Finding a crystal with a given band gap among crystals that contain barium

Task: among 15 crystals that contain barium, find one with a band gap of 2.51 eV, within 0.20 eV. Each candidate is calculated in turn with SCAN in GPAW. The geometries used here were relaxed with another method, r2SCAN.

Each candidate's mean atomic mass is known in advance. It is given below.

| candidate | structure | mean atomic mass (u) |
|---|---|---|
| Ba3SrO4 | Pm-3m | 70.5 |
| Ba4BiSb | P4/mmm | 146.7 |
| Ba2Sb | I4/mmm | 132.1 |
| BaSiF6 | R-3m | 34.9 |
| BaSrO2 | P4/mmm | 64.2 |
| BaTi2PbS6 | P4/mmm | 63.3 |
| BaTiAl2O6 | P4/mmm | 33.5 |
| BaBe2Sb2 | I4/mmm | 79.8 |
| Ba4BiSb | I4mm | 146.7 |
| BaAlSi | P-6m2 | 64.1 |
| BaSr2Cl6 | P-6 | 58.4 |
| BaCdAsF | P4/nmm | 85.9 |
| BaTiF6 | R-3m | 37.4 |
| Ba2SrTi3O9 | P4/mmm | 43.3 |
| BaZr2PbO6 | Amm2 | 62.3 |

Earlier results for crystals that contain barium help here. In these, the band gap is mostly smaller when the mean atomic mass is higher.

1. Start with Ba4BiSb (I4mm). The result is 0.00 eV.
2. This is too low, so we need a lower mean atomic mass. Ba2Sb has 132.1 u. Its result is 0.00 eV.
3. The result is below the target. We pick a crystal with a lower mean atomic mass. This is BaCdAsF, at 85.9 u. It gives 1.23 eV.
4. From the last two results, a straight line points to a mean atomic mass near 37.8 u. BaTiF6 is nearest among the rest, at 37.4 u. It gives 5.04 eV.
5. A straight line through the last two results puts the target at a mean atomic mass of about 69.6 u. Of those left, Ba3SrO4 comes nearest, with 70.5 u. It gives 2.46 eV.

The search ends with Ba3SrO4. Its value of 2.46 eV meets the target.